### Target band gap for Na3Sb (P6_3/mmc) and the thickness of a film with (0001) faces that yields it

Search for Na3Sb (P6_3/mmc): at what thickness of a film with (0001) faces is the band gap equal to 0.608 eV, within 0.007 eV? Each run is a PBE+D3 calculation in SIESTA. Geometries were not relaxed here. They were taken from a relaxation with r2SCAN. Runs are available only at 4.8, 9.5, 14.3 and 19.1 Å.

First run: 4.8 Å, giving 0.752 eV. First run: extreme setting, value too high. Remaining settings lie on one side. Run at 9.5 Å gives 0.716 eV.

The last step moved toward the target but stopped short. A run further on, at 14.3 Å, gives 0.643 eV. The last step went the right way, but not far enough. The next run is at 19.1 Å, further on. It gives 0.610 eV. This is within the tolerance. The search ends.